Goal: find, among 10 crystals of space group R3m, one with a Debye temperature of 174.58 K (±10.00 K). Each candidate is calculated in turn with PET-MAD-S 1.6+D3(BJ) in UPET.

The table gives the mean atomic mass, known beforehand for all candidates.

| candidate | mean atomic mass (u) |
|---|---|
| ZnSe | 72.18 |
| VAlC2 | 25.49 |
| ZnCd3Te3S | 102.18 |
| ZnTe | 96.49 |
| ZnS | 48.72 |
| AlIn6As7 | 88.60 |
| ZnInAsSe | 83.52 |
| ZrSiC2 | 35.83 |
| ZnCd4Te3Se2 | 105.58 |
| Ga5SbAs2P2 | 68.22 |

Going by past results for crystals of space group R3m, those with a higher mean atomic mass mostly show a lower Debye temperature, and the candidate is chosen accordingly.

ZnTe goes first and gives a Debye temperature of 224.33 K. Since the value is too high, the next candidate is ZnCd4Te3Se2, whose mean atomic mass is higher (105.58 u). Result: 174.53 K. That is the one, so no further candidates need to be checked.